For LaYAl2O6 (I-42m), the aim is a minimum direct gap of 3.561 eV within 0.008 eV. The strain along [001] under uniaxial stress is varied, and each setting is calculated with PBEsol in VASP. Only the settings -1, -0.5, 0, +0.5 and +1 % were available for the runs.

Starting at -0.5 %, we obtain 3.645 eV. This is too high, and a single run does not show which way to go. A second run at 0 % gives 3.605 eV. Drawing a straight line through the two most recent points gives roughly +0.55 % for the target. The closest setting we can use is +0.5 %, and it yields 3.564 eV. The result is close enough to the target of 3.561 eV, and the search stops after three runs.